Question: what pressure gives AuSbS2 (P3m1) a density of 6.43 g/cm³, within 0.01 g/cm³? The runs below use PBEsol as implemented in VASP. I can run calculations only at the following settings: 0, 0.5, 1 and 2 GPa.

At 0 GPa, the result is 6.31 g/cm³.

Result so far: too low. It is known that pressure raises the density, which points to 1 GPa. That run gives 6.43 g/cm³.

This run, at 1 GPa with 6.43 g/cm³, meets the target. I stop here after two runs.